**Screening crystals that contain zirconium by maximum zone-centre phonon frequency without LO shift**

The task is to pick from 13 crystals that contain zirconium the one whose maximum zone-centre phonon frequency without LO shift is 334 cm⁻¹, to within 20 cm⁻¹. Each candidate in turn is calculated with MACE-MPA-0, using MACE 0.3.16. The mean nearest-neighbour distance of every candidate is known from earlier calculations. The table lists them.

```json
[
  {"candidate": "CaZr2SnO6", "structure": "P4/mmm", "mean nearest-neighbour distance (Å)": 2.2512},
  {"candidate": "ZrHgN2", "structure": "R-3m", "mean nearest-neighbour distance (Å)": 2.3215},
  {"candidate": "Ba2ZrTiS6", "structure": "Fm-3m", "mean nearest-neighbour distance (Å)": 2.6371},
  {"candidate": "ZrAl3", "structure": "Cu3Au type", "mean nearest-neighbour distance (Å)": 2.8945},
  {"candidate": "Zr4AlCdC2", "structure": "P-6m2", "mean nearest-neighbour distance (Å)": 2.5061},
  {"candidate": "Zr2HfTiS8", "structure": "I-42m", "mean nearest-neighbour distance (Å)": 2.4653},
  {"candidate": "ZrHf2Pb3O9", "structure": "Cmm2", "mean nearest-neighbour distance (Å)": 2.1512},
  {"candidate": "Zr3Co3SiGe2", "structure": "P-6", "mean nearest-neighbour distance (Å)": 2.5525},
  {"candidate": "ZrPb2O6", "structure": "P-3m1", "mean nearest-neighbour distance (Å)": 2.2722},
  {"candidate": "ZrNbSiC", "structure": "R3m", "mean nearest-neighbour distance (Å)": 2.3685},
  {"candidate": "ZrPbBi2O6", "structure": "R32", "mean nearest-neighbour distance (Å)": 2.1693},
  {"candidate": "Sr2ZrPbO6", "structure": "Amm2", "mean nearest-neighbour distance (Å)": 2.1858},
  {"candidate": "SrZrGa2Ag2", "structure": "Imm2", "mean nearest-neighbour distance (Å)": 2.7654}
]
```

In crystals that contain zirconium, a larger mean nearest-neighbour distance tends to come with a lower maximum zone-centre phonon frequency without LO shift. Earlier results show this, and it steers the next pick. The first candidate is Zr4AlCdC2. Its maximum zone-centre phonon frequency without LO shift comes out as 467 cm⁻¹. Since the value is too high, the next candidate has a larger mean nearest-neighbour distance. That is Ba2ZrTiS6, with 2.6371 Å. Its result is 416 cm⁻¹. The last two results, joined by a straight line, point to a mean nearest-neighbour distance of about 2.8477 Å. Nearest among the remaining crystals is ZrAl3, with 2.8945 Å. Its result is 321 cm⁻¹. The target was 334 cm⁻¹, and this crystal meets it. We stop after three runs.